# Screening crystals of space group P-6m2 for a specified elastic constant C11

To find a crystal with an elastic constant C11 of 107.6 GPa, within 10.0 GPa, among 13 crystals of space group P-6m2, the candidates are calculated successively with SevenNet-l3i5 in SevenNet. Earlier calculations provide the mean nearest-neighbour distance for every candidate, as given in the following table.

| candidate | mean nearest-neighbour distance (Å) |
|---|---|
| AgAu2Pd | 2.88 |
| Sc2GaInO6 | 2.05 |
| Y6ZnAg | 3.26 |
| Ca3TiBi2C | 2.76 |
| Sr2Cd5Co5 | 2.70 |
| Y2AlGaO6 | 1.98 |
| ZnCr4GeC2 | 2.14 |
| MgNi4Si | 2.35 |
| ZnCr4SnC2 | 2.18 |
| NbVC2 | 2.10 |
| ZnCr4SiC2 | 2.12 |
| FeCo2Ni | 2.45 |
| MgScInC | 2.51 |

Previous results for crystals of space group P-6m2 indicate that the elastic constant C11 is mostly lower where the mean nearest-neighbour distance is larger. This relation informs the selection.

1. For Ca3TiBi2C, the first candidate, the calculation yields 79.0 GPa.
2. The result lies below the target. A candidate with a smaller mean nearest-neighbour distance is therefore selected, namely MgScInC, at 2.51 Å, and its calculation yields 107.3 GPa.

Accordingly, this is the crystal that was looked for, and no further candidates need be examined.